Our aim is a minimum direct gap of 1.253 eV for InTe (single layer), within 0.020 eV. The setting to vary is the biaxial strain in its plane, and each run is a PBE calculation in Quantum ESPRESSO. Runs can be done at 0, +0.5, +1 and +2 %, but not at any setting in between or beyond.

A first calculation at 0 % yields 1.419 eV. The value from the first run, taken at one end of the settings, is too high. Settings on one side are all that is left to try. Next comes +0.5 %, giving 1.334 eV. From a straight line through the two latest results, the target should be reached at about +0.98 %. Running at +1 %, the nearest option, gives 1.251 eV. That meets the target of 1.253 eV. The search is complete after three runs.